## Looking through crystals of space group Cmm2 that contain oxygen for a target value of Young's modulus

Using UPET with PET-OMat-S, candidates among 9 crystals of space group Cmm2 that contain oxygen are calculated one by one until one has a Young's modulus of 310 GPa, within 4 GPa. The table below gives the mean nearest-neighbour distance of the candidates as found in earlier calculations.

```json
[
  {"candidate": "Ti2NbVO8", "mean nearest-neighbour distance (Å)": 1.9276},
  {"candidate": "Hf2NbVO8", "mean nearest-neighbour distance (Å)": 2.0321},
  {"candidate": "HfSiGe2O8", "mean nearest-neighbour distance (Å)": 1.8690},
  {"candidate": "Zr2NbVO8", "mean nearest-neighbour distance (Å)": 2.0355},
  {"candidate": "Hf2TiNbO8", "mean nearest-neighbour distance (Å)": 2.0387},
  {"candidate": "TiIr2WO8", "mean nearest-neighbour distance (Å)": 1.9511},
  {"candidate": "SiGe2SnO8", "mean nearest-neighbour distance (Å)": 1.8678},
  {"candidate": "Hf2NbAlO8", "mean nearest-neighbour distance (Å)": 1.9850},
  {"candidate": "IrRuW2O8", "mean nearest-neighbour distance (Å)": 1.9893}
]
```

Guide for the choice: in earlier results for crystals of space group Cmm2 that contain oxygen, a larger mean nearest-neighbour distance mostly comes with a lower Young's modulus.

First candidate: Hf2TiNbO8, with a Young's modulus of 250 GPa. The result lies below the target. The next candidate therefore has a smaller mean nearest-neighbour distance: TiIr2WO8, at 1.9511 Å, which gives 256 GPa. To bring the value up, HfSiGe2O8 is chosen (mean nearest-neighbour distance 1.8690 Å, smaller). Result: 312 GPa. This crystal fits the target, and the search ends after three runs.